Using VASP with PBE, we vary the share of Zr replaced by Ti for ZrO2 (P4_2/nmc) until its volume per atom comes to 11.180 Å³, within 0.060 Å³. The available runs cover 0, 25, 50, 75 and 100 % and no other settings.

Starting from 0 %, the calculation returns 11.550 Å³. Run one was made at the edge of the available settings. Its value was too high, which leaves settings on one side only. Setting 50 % comes next and gives 11.005 Å³. A linear estimate from the last two runs puts the target near 34 %. We run at 25 %, the closest available setting, and obtain 11.323 Å³. Between the neighbouring settings 25 % and 50 %, the result passes 11.180 Å³, but neither setting lands within the tolerance. The best available is 25 %, which gives 11.323 Å³. Interpolating linearly between the two results gives an estimate of about 36 %.